We want the pressure at which the lattice parameter a of InSb (zinc blende) comes to 6.6283 Å, give or take 0.0200 Å, and we are finding it with PBE in ABINIT. Only 0, 2, 4 and 8 GPa are open to us as settings for the runs.

The first run, at 4 GPa, gives 6.4489 Å. So far the result is too low. Since pressure usually shortens the lattice parameters, we moved to 0 GPa next, and that gave 6.6403 Å. That result falls inside the tolerance, which completes the search.